# Locating a wanted maximum zone-centre phonon frequency without LO shift among crystals of space group P6_3/mmc

Among 8 crystals of space group P6_3/mmc, one with a maximum zone-centre phonon frequency without LO shift of 608.9 cm⁻¹ within 20.0 cm⁻¹ is the goal. We compute the maximum zone-centre phonon frequency without LO shift candidate by candidate with PET-MAD-S 1.6 in UPET.

Earlier calculations give the volume per atom of each candidate, as the table below lists.

```
candidate,volume per atom (Å³)
K2LiAs,29.73
Li9Ge4,15.55
BaIn2P2,28.09
SrIn2P2,26.42
NaSiPb,23.81
V4SiC3,10.10
TiNb2AlC2,13.03
CaIn2P2,24.90
```

The search draws on a trend among crystals of space group P6_3/mmc: in earlier results, those with a larger volume per atom mostly show a lower maximum zone-centre phonon frequency without LO shift.

1. The search starts with SrIn2P2, whose maximum zone-centre phonon frequency without LO shift comes out at 283.0 cm⁻¹.
2. The result falls short of the target. We turn to a crystal with a smaller volume per atom, TiNb2AlC2 with 13.03 Å³, and obtain 668.5 cm⁻¹.
3. A straight line through the last two results puts the target at a volume per atom of about 15.10 Å³. Of the candidates left, Li9Ge4 comes nearest with 15.55 Å³, and it gives 422.0 cm⁻¹.

No untried candidate has a volume per atom between 13.03 Å³ and 15.55 Å³, the range in which the results so far and the guiding rule place the wanted crystal. The search therefore ends here, after three runs. It comes closest to the target of 608.9 cm⁻¹ with TiNb2AlC2, at 668.5 cm⁻¹.